## Screening crystals that contain aluminium for a target minimum direct gap

Among 12 crystals that contain aluminium, one with a minimum direct gap of 1.438 eV, within 0.100 eV, is sought. Calculations with r2SCAN in VASP are run one candidate at a time. Before these calculations, the structures had been relaxed with PBE. All candidates have a known mean atomic mass. The table gives these values.

```
candidate          mean atomic mass (u)
Sc4AlN5 (R-3m)                       28
Al2InP3 (Cmc2_1)                     44
AlTlH4 (C2/c)                        39
AlIn3N4 (P3m1)                       53
LuScAl2O6 (I-42m)                    37
AlGa3InSb5 (Imm2)                    96
AlFe2BiO6 (R3)                       44
ScAlGa2N4 (P3m1)                     33
AlGaInP3 (P3m1)                      51
MgAl4CdO8 (F-43m)                    27
Sc2AlN3 (Immm)                       26
Al2B2PN3 (Cm)                        19
```

Among crystals that contain aluminium, a higher mean atomic mass mostly goes with a smaller minimum direct gap. This follows from earlier results and guides the search.

1. ScAlGa2N4 is the first candidate. It gives 2.772 eV.
2. Too high. A crystal with a higher mean atomic mass is next. AlIn3N4 has 53 u and gives 0.504 eV.
3. Too low. A crystal with a lower mean atomic mass is next. AlTlH4 has 39 u and gives 1.865 eV.
4. This is too high, so the next candidate has a higher mean atomic mass: Al2InP3, with 44 u. It gives 2.315 eV.
5. This goes against the rule of thumb. Al2InP3 moved the result away from the target, so other factors besides the mean atomic mass matter. The search continues. Since the value is too high, we move to a higher mean atomic mass. The candidate is AlGaInP3 (51 u), which gives 1.397 eV.

The value fits the target within the tolerance. The search ends after five runs.